Using rSCAN in GPAW 26.7.0, the lattice parameter a of ZnS (zinc blende) is calculated at several values of the pressure until it comes to 5.3710 Å, within 0.0090 Å. The calculations are limited to 0, 2.5, 5, 7.5 and 10 GPa, and no other settings are possible.

We start at 5 GPa and obtain 5.2798 Å. Current value: too low. Because pressure usually shortens the lattice parameters, the search moves toward 2.5 GPa. Result: 5.3253 Å. Drawing a straight line through the last two points puts the target near 0.0 GPa. We run at 0 GPa, the closest setting, and get 5.3770 Å. The result falls within the tolerance. No further runs are needed.